Sought: the pressure at which VPt (Pmma) has a density of 14.88 g/cm³, within 0.03 g/cm³. Calculated with PBEsol in GPAW. Runs are possible only at the following settings: 0, 2.5, 5 and 10 GPa.

Starting at 10 GPa gives 15.28 g/cm³.

The value so far is too high. Since pressure raises the density, the next run uses 2.5 GPa, which gives 14.90 g/cm³. This meets the target within the tolerance. The search ends after two runs.